Determination of the biaxial strain in the (001) plane at which BAs (zinc blende) attains a prescribed density

The task is to find the biaxial strain in the (001) plane at which the density of BAs (zinc blende) reaches 5.01 g/cm³, within 0.02 g/cm³. This is answered by calculations with PBEsol in GPAW. Only the settings -3, -1.5, 0, +1.5 and +3 % are available for the runs.

At 0 %, the first calculation yields 5.23 g/cm³. With the value too high, the choice of the next setting follows from physics: stretching a crystal usually lowers its density. The run at +1.5 % gives 5.12 g/cm³. A straight line through the last two runs reaches the target at about +3.0 %. The nearest available setting is +3 %, which gives 5.01 g/cm³. This lies within the tolerance of the target value, and no further runs are needed.